## Tuning the volume per atom of ScAl3N4 (P3m1) by pressure

This exercise finds the pressure giving ScAl3N4 (P3m1) a volume per atom of 10.825 Å³, within 0.080 Å³. All runs are PBEsol calculations in CP2K. Only the settings 0, 4, 8 and 16 GPa are available for runs.

Starting at 0 GPa gives 11.467 Å³. The value so far is too high. Since pressure lowers the volume per atom, the next run uses 8 GPa. It gives 10.993 Å³. Still on the same side of the target, we go on to 16 GPa. This gives 10.598 Å³. The settings 8 GPa and 16 GPa are neighbours, and the target of 10.825 Å³ lies between their results. Neither result is within the tolerance. The closest is 8 GPa, with 10.993 Å³. A straight line between the two results reaches the target at about 11.4 GPa.